We looked for the biaxial strain in the (0001) plane at which Al5InN6 (P31m) has a volume per atom of 10.984 Å³, to within 0.050 Å³, using PET-OMAD-S in UPET. The possible settings were -3, -1.5, 0, +1.5 and +3 %, and runs were restricted to these.

A first run was made at 0 % and gave 11.190 Å³. Because stretching a crystal usually gives it more volume and the last result was too high, the next setting followed directly: -1.5 %. Its run gave 10.956 Å³.

That result met the target of 10.984 Å³, and no further runs were made. An interpolation between the runs gave about -1.32 % as the setting for exactly 10.984 Å³.